Among 15 crystals of space group I4/mcm, which reaches a longitudinal speed of sound of 2.23 km/s to within 0.20 km/s? UPET 0.3.1 calculations with PET-OMAD-S, one candidate at a time, will tell.

The mean nearest-neighbour distance of each candidate is known from earlier calculations:

| candidate | mean nearest-neighbour distance (Å) |
|---|---|
| TaV4Si3 | 2.45 |
| Nb5Sn3 | 2.79 |
| Sr5Ge3H | 2.68 |
| Cr2B | 2.15 |
| KBrF4 | 2.06 |
| AlPt3 | 2.65 |
| K4PbTe3 | 3.25 |
| Ti5AlSb2 | 2.69 |
| Ta2Si | 2.59 |
| AlInTe2 | 2.82 |
| Mn2B | 2.10 |
| Sc2Ir | 2.75 |
| InAgI2 | 3.00 |
| RbInTe2 | 3.04 |
| KHF2 | 1.55 |

The mean nearest-neighbour distance serves as a guide here, since earlier results for crystals of space group I4/mcm show that a larger mean nearest-neighbour distance mostly comes with a lower longitudinal speed of sound. Starting with KBrF4, the longitudinal speed of sound comes out at 3.29 km/s. The result is above the target. We move to a larger mean nearest-neighbour distance and take Cr2B (2.15 Å), which gives 8.43 km/s. Cr2B breaks the rule of thumb: its result lies further from the target, so more than the mean nearest-neighbour distance plays a part. Since that is too high, RbInTe2, with a larger mean nearest-neighbour distance of 3.04 Å, is next. Result: 2.21 km/s. This crystal is the one sought, and the search ends here.